### Search for the biaxial strain in the (001) plane that gives Zr3HfO8 (Amm2) a target band gap

At which biaxial strain in the (001) plane does the band gap of Zr3HfO8 (Amm2) come to 4.01 eV, within 0.03 eV? Calculations with LDA, run in SIESTA 5.4.2, are used to answer this. Relaxation of the structures was done earlier, with PBEsol, a different method. Calculations are possible at -3, -1.5, 0, +1.5 and +3 % and at no other setting.

First, -3 % is tried, giving 4.13 eV. The result from the first run, made at one end of the settings, is too high. The search is thus confined to one side, and -1.5 % follows. The value obtained is 4.07 eV.

A straight line through the two latest results meets the target at about 0.0 %. The setting 0 % is taken as nearest and gives 3.99 eV. With this, the target of 4.01 eV is matched within the tolerance. The search ends here.